Using PBEsol in VASP, we searched for the biaxial strain in the (100) plane giving a refractive index at 589 nm of 4.43 for MgSiAs2 (I-42d), to within 0.01. The search was limited to the settings for which runs were possible, namely -4.5, -3, -1.5 and 0 %.

We started at 0 %, which gave 4.48. Because the first run, at an extreme setting, already gave a value that was too high, the search could only move in one direction. −1.5 % came next and gave 4.42. The value was within the tolerance, which ended the search.